**Identifying a crystal of specified minimum direct gap among crystals that contain arsenic**

The task is to identify which of 11 crystals that contain arsenic has a minimum direct gap of 1.041 eV, within 0.040 eV. The minimum direct gap is calculated with PBEsol in GPAW, one candidate at a time. Structural relaxation was carried out beforehand with a different method, r2SCAN.

Known values of the mean atomic mass are listed for each candidate in the table below.

| candidate | structure | mean atomic mass (u) |
|---|---|---|
| AlGaIn2As4 | Cm | 78 |
| Ga3SbAsP | Imm2 | 73 |
| BaAsH | R3m | 71 |
| Ga3AlAs4 | P-43m | 67 |
| AlInAsP | Pmn2_1 | 62 |
| Sc3Al3Ga2As8 | Cmm2 | 60 |
| AlInAs2 | P3m1 | 73 |
| Ag3AsS4 | I-42m | 66 |
| BeGeAs2 | I-42d | 58 |
| AlInAs2 | R3m | 73 |
| B3SbAs2 | Imm2 | 51 |

Earlier results for crystals that contain arsenic show that those with a higher mean atomic mass mostly have a smaller minimum direct gap. This guides the choice of candidates.

1. The search begins with Ga3SbAsP, which gives 0.273 eV.
2. As the result falls short of the target, the next candidate should have a lower mean atomic mass. BeGeAs2, at 58 u, is chosen and yields 1.031 eV.

Accordingly, this is the crystal sought, and the search is concluded.